We want the biaxial strain in the (11-20) plane at which Ni3Au3Sn2 (R-3m) has a density of 13.087 g/cm³. A deviation of up to 0.010 g/cm³ is acceptable. The calculations use PBEsol in SIESTA 5.4.2. The allowed settings are -1.5, -0.75, 0, +0.75 and +1.5 %, and no others.

Step 1: run at 0 %. The value is 13.177 g/cm³. Physics helps here: stretching a crystal usually lowers its density. The current value is too high. So we move to +1.5 %. Its result is 13.084 g/cm³.

The result agrees with the target 13.087 g/cm³ within the tolerance. We stop after two runs. Interpolation between the calculated points gives about +1.452 % for exactly 13.087 g/cm³.